Goal: find the biaxial strain in the (111) plane at which the strain normal to the plane of Si (diamond) reaches −0.4 %, within 0.1 %. Calculated with PBEsol in Quantum ESPRESSO 7.5. Settings are limited to -2, -1, +1 and +2 %. Other values cannot be run.

Started at −2 %. Result: 1.0 %.

Value too high at this point. A crystal that is stretched in a plane usually gets thinner across it, so we try +1 % next. The run gives −0.4 %. The result is within the tolerance. The search is finished after two runs.